Calculations with PBEsol in VASP were used to determine at which share of Cl replaced by Br the mean nearest-neighbour distance of RbCl (rock salt) comes to 3.355 Å, within 0.008 Å. Runs are available at 0, 25, 50, 75 and 100 % and at no other settings, which means the setting in question can only be one of these.

The initial run is made at 100 % and gives 3.424 Å. The first run sat at one end of the available settings, and its value came out too high. That left settings on one side only, so the search moved to 75 %, which gave 3.390 Å. A linear estimate from the last two results places the target near 49 %. The closest setting available is 50 %, where the value is 3.354 Å. This lies within the tolerance, so the search ends here after three runs.